The aim is to find which of 10 crystals that contain barium has a formation energy of -3.359 eV/atom, to within 0.100 eV/atom. The formation energy is calculated with PBEsol in VASP, one candidate at a time.

Values of the volume per atom for all candidates, obtained in earlier calculations, are collected in the table below.

| candidate | structure | volume per atom (Å³) |
|---|---|---|
| BaSrHfTiO6 | I-4 | 13.082 |
| BaSrZr2O6 | P-6m2 | 16.014 |
| BaRh2Sb2 | I4/mmm | 23.962 |
| Ba2Sr2Zr2SnPbO12 | P-4m2 | 14.435 |
| BaAg2Pb | R-3m | 28.788 |
| Ba3SrTaNbSe9 | P3m1 | 30.493 |
| BaCaTi2O6 | Pm | 12.163 |
| BaSrLi2P2 | Imm2 | 23.172 |
| BaCaZr2O6 | Pmm2 | 14.400 |
| Ba2TaGaN4 | P4mm | 16.292 |

Previous work on crystals that contain barium shows that a larger volume per atom usually goes with a higher formation energy. Within crystals that contain barium, this serves as a guide when choosing which candidate to calculate. The first candidate is BaSrZr2O6, with a formation energy of -2.985 eV/atom. The result is above the target, which points to a crystal with a smaller volume per atom. BaCaZr2O6, whose volume per atom is 14.400 Å³, gives -3.341 eV/atom. This is the crystal sought, as its value is close enough to -3.359 eV/atom.